MgTe2 (Pa-3): the share of Mg replaced by Ca that gives the wanted mean nearest-neighbour distance

At which share of Mg replaced by Ca does the mean nearest-neighbour distance of MgTe2 (Pa-3) come to 2.92 Å, within 0.01 Å? This is determined with r2SCAN in VASP 6.6.1. No settings other than 0, 25, 50, 75 and 100 % were considered in the runs.

Starting at 0 %, a value of 2.83 Å is obtained. The first run was made at the extreme setting and gave a value that is too low, so only settings on one side remain. The next run, at 50 %, gives 2.87 Å.

The direction was correct, though the target was not yet reached. At 75 %, further along, 2.89 Å is obtained. Since the last step fell short, the setting is moved further in the same direction, to 100 %. This yields 2.92 Å. With this, the tolerance is satisfied. In total, four runs were made.